The question is which of 15 crystals that contain oxygen has a refractive index at 589 nm with excitons of 1.783, within 0.020. The refractive index at 589 nm with excitons is calculated with G0W0+BSE in VASP 6.6.1, one candidate at a time. Structures came from an earlier relaxation with r2SCAN. Below is the mean atomic mass of each candidate, which is known in advance.

| candidate | structure | mean atomic mass (u) |
|---|---|---|
| GeO2 | P3_121 | 34.88 |
| BaSrZr2O6 | I-42m | 50.34 |
| Ba3HfSnO7 | I4mm | 68.43 |
| CaMgC2O6 | R-3 | 18.44 |
| MgO | zinc blende | 20.15 |
| ZnMoO4 | I4_1/a | 37.55 |
| Ba2TaAlO6 | Fm-3m | 57.86 |
| ZrHf2GeO8 | C2/m | 54.07 |
| CaTiO3 | R3c | 27.19 |
| SrTiO3 | I4/mcm | 36.70 |
| SbNO | Cc | 50.59 |
| ZrGeO4 | I4_1/amd | 37.98 |
| MgGa2O4 | R3m | 32.54 |
| Ba2HfTiO6 | P4/mmm | 59.70 |
| Si3GeO8 | Cmmm | 23.74 |

Earlier results for crystals that contain oxygen show that those with a higher mean atomic mass mostly have a higher refractive index at 589 nm with excitons, which helps guide the choice.

1. Starting with ZrGeO4, the result is 2.046.
2. Since the result is above the target, I picked MgO, with a lower mean atomic mass of 20.15 u, and got 1.738.
3. Based on a straight line through the previous two results, a mean atomic mass of about 22.76 u should do it. That makes Si3GeO8 (23.74 u) the best choice left, and it gives 1.775.

This crystal matches 1.783 within tolerance, which ends the search.